Among 16 crystals of two elements, one with a minimum direct gap of 8.216 eV, within 0.300 eV, was to be found. Candidates were calculated one at a time with PBE0@PBE in GPAW. The calculations were done on structures that had previously been relaxed with PBE.

Known values of the mean atomic mass for all candidates are listed below.

```
candidate     structure  mean atomic mass (u)
ZrO2             Pca2_1                    41
BeS         zinc blende                    21
Sn3N4             I-43d                    59
GeTe                R3m                   100
Nb2O5              Cmmm                    38
GeSe2             I-42d                    77
CdS         zinc blende                    72
SnSe2             I-42d                    92
Ta2O5            I4/mmm                    63
Al2O3               R-3                    20
SiO2             P3_121                    20
Si3N4             Fd-3m                    20
Li2Te      antifluorite                    47
SnO2             rutile                    50
Ga2O3              R-3c                    37
Si3N4             I-43d                    20
```

The candidates were chosen with the help of earlier results for crystals of two elements, in which a higher mean atomic mass mostly goes together with a smaller minimum direct gap. The first candidate taken was SnO2, and its minimum direct gap came out as 3.059 eV. Too low a result was obtained, and the next candidate, Al2O3, was picked for its lower mean atomic mass of 20 u. Its result is 8.104 eV. The tolerance is met, so this is the crystal that was being looked for.